Which of 11 crystals that contain magnesium has a minimum direct gap of 1.20 eV, within 0.10 eV? This was determined by calculating the minimum direct gap of one candidate at a time in the unnamed plane-wave code with PBE.

Values of formation energy known from earlier calculations are listed below for each candidate:

```
candidate,formation energy (eV/atom)
Mg2Zn3Te3Se2 (R3m),-0.730
Mg3ZnSe3S (R3m),-1.143
Mg4Cd3O7 (R-3m),-1.910
Mg2TeSe (P-6m2),-0.997
MgZnSi4O10 (Amm2),-2.366
MgZnCd4Te6 (Cm),-0.524
MgZn3Se2S2 (P3m1),-0.874
MgZn3S4 (R-3m),-0.730
Li2MgNb2O7 (I4/mmm),-2.410
Mg2ZrTiO6 (I4/m),-2.717
MgSi2GeO7 (C2),-2.412
```

For crystals that contain magnesium, earlier results show that a higher formation energy mostly goes with a smaller minimum direct gap. This was used to guide the choice. A first calculation for MgZnSi4O10 yields 4.29 eV. To bring the result down, Mg2Zn3Te3Se2 was tried, having a higher formation energy of -0.730 eV/atom. It gives 0.68 eV. A straight line through the last two results puts the target at a formation energy of about -0.966 eV/atom. Of the remaining candidates, Mg2TeSe comes nearest (-0.997 eV/atom), and it gives 1.27 eV. The search therefore stops here, since this is the crystal that was sought.